A search was made for the biaxial strain in the (0001) plane that brought the volume per atom of MnBe2 (P6_3/mmc) to 8.29 Å³, within 0.02 Å³, using calculations with PBEsol in GPAW. Runs were possible only at the following settings: -0.8, 0, +0.8 and +1.6 %.

The search began at 0 %, where the result was 8.25 Å³.

The current value was too low, and because stretching a crystal usually gives it more volume, the search turned to the side this implied. At +1.6 % the result was 8.46 Å³.

With the target enclosed by the runs at 0 % and +1.6 %, the next calculation was carried out at +0.8 % and yielded 8.36 Å³.

The search therefore found no suitable setting. Of the two neighbouring settings 0 % and +0.8 %, whose results lay on either side of the target of 8.29 Å³, 0 % was closer, with 8.25 Å³. Linear interpolation gave an estimate of about +0.29 %.

Every run mentioned above appears in the following table, arranged in the order of execution.

| strain (%) | volume per atom (Å³) |
|---|---|
| 0 | 8.25 |
| 1.6 | 8.46 |
| 0.8 | 8.36 |